## A crystal with the wanted transverse speed of sound among crystals of the Cu3Au type

I search 10 crystals of the Cu3Au type for a transverse speed of sound of 1.8 km/s, within 0.1 km/s. Each candidate gets its own r2SCAN calculation in VASP. From earlier calculations, the candidates have the following values of mean nearest-neighbour distance.

```
candidate  mean nearest-neighbour distance (Å)
TiPd3                                    2.755
YIn3                                     3.265
ZrAl3                                    2.887
ScAl3                                    2.889
NbCo3                                    2.555
Mg3Sb                                    3.162
Th3Sc                                    3.518
ScNi3                                    2.601
Co3Au                                    2.617
LaGa3                                    3.145
```

For crystals of the Cu3Au type, earlier results show the transverse speed of sound mostly falling as the mean nearest-neighbour distance rises. I use this to pick the next candidate. LaGa3 goes first, at 2.4 km/s. That is too high, so I take a crystal with a larger mean nearest-neighbour distance next: YIn3, whose mean nearest-neighbour distance is 3.265 Å. It gives 2.0 km/s. Since the result lies above the target, I pick Th3Sc, whose mean nearest-neighbour distance is larger at 3.518 Å. It gives 1.8 km/s. That is within the tolerance, so this is the crystal the search was for.